Which of 13 crystals that contain carbon has a minimum direct gap of 3.73 eV, within 0.10 eV? Minimum direct gap is calculated for one candidate at a time with WC in SIESTA. Before the property calculations, each structure was relaxed with PBEsol.

Mean atomic mass of the candidates, known in advance:

| candidate | structure | mean atomic mass (u) |
|---|---|---|
| Si2CSO | Cc | 23.25 |
| SnC | zinc blende | 65.36 |
| SiC | zinc blende | 20.05 |
| HfSiC2 | P3m1 | 57.65 |
| Na3AlSeC | Ima2 | 31.16 |
| Ge2CO6 | C2 | 28.14 |
| Na4PdPtC4 | P-3m1 | 44.15 |
| ZrSiC2 | P3m1 | 35.83 |
| SnC | P6_3mc | 65.36 |
| Si4GeC5 | R3m | 24.50 |
| TiSiC2 | P3m1 | 24.99 |
| Si2CN4 | Aea2 | 17.74 |
| Al4C3 | R-3m | 20.57 |

The choice of the next candidate follows a trend seen in earlier results for crystals that contain carbon: a higher mean atomic mass mostly comes with a smaller minimum direct gap.

Candidate 1: SnC (zinc blende), result 1.06 eV. Too low. Next candidate with a lower mean atomic mass: Na3AlSeC (31.16 u), result 0.94 eV. With Na3AlSeC, the search moved away from the target, showing that mean atomic mass is not all that counts. Since the value is below the target, Si2CN4 is chosen for its lower mean atomic mass (17.74 u). Result: 4.23 eV. A straight line through the last two results puts the target at a mean atomic mass of about 19.78 u. Of the candidates left, SiC comes nearest, at 20.05 u, and it gives 4.48 eV. SiC does not follow the rule of thumb: its result lies further from the target. Mean atomic mass alone does not determine the outcome. Since the value is above the target, Ge2CO6 is chosen for its higher mean atomic mass (28.14 u). Result: 3.71 eV. This crystal is the one that was looked for.